Which of these 14 crystals that contain antimony reaches a Young's modulus of 86 GPa within 2 GPa? Running them in turn with PBE+D3 in SIESTA 5.4.2.

Each candidate already has a calculated mean nearest-neighbour distance. The values are below.

```
candidate    structure  mean nearest-neighbour distance (Å)
BiSbTe2Se          R3m                                3.032
AlGa3Sb4         P-43m                                2.683
GaAlSb2          P-4m2                                2.684
Ga3SbP2          I-4m2                                2.454
Al3GaSb4         P-43m                                2.685
AlGaSbAs          P3m1                                2.545
InSb       zinc blende                                2.860
Ga3SbAs2         I-4m2                                2.535
AlIn2Sb3         I-4m2                                2.780
AlSb       zinc blende                                2.687
GaSb       zinc blende                                2.686
In4SbAs3         P-43m                                2.702
Sb2TeSeS           R3m                                2.899
Sb2IBrO2          P4mm                                2.622
```

Among crystals that contain antimony, earlier results link a larger mean nearest-neighbour distance to a lower Young's modulus in most cases. The choice follows this.

Run 1 is AlGa3Sb4. Its Young's modulus comes out at 77 GPa. Under target, so smaller mean nearest-neighbour distance next. Candidate Sb2IBrO2, mean nearest-neighbour distance 2.622 Å. Result: 39 GPa. Sb2IBrO2 breaks the trend. Cannot rely on mean nearest-neighbour distance alone. Search goes on. Under target, so smaller mean nearest-neighbour distance next. Candidate Ga3SbP2, mean nearest-neighbour distance 2.454 Å. Result: 99 GPa. Linear estimate for mean nearest-neighbour distance: 2.490 Å. Ga3SbAs2 is closest among those left, with 2.535 Å. Value 89 GPa. Linear estimate: mean nearest-neighbour distance near 2.559 Å. Nearest remaining candidate is AlGaSbAs, at 2.545 Å. Got 85 GPa. That matches the target of 86 GPa. This is the crystal we looked for.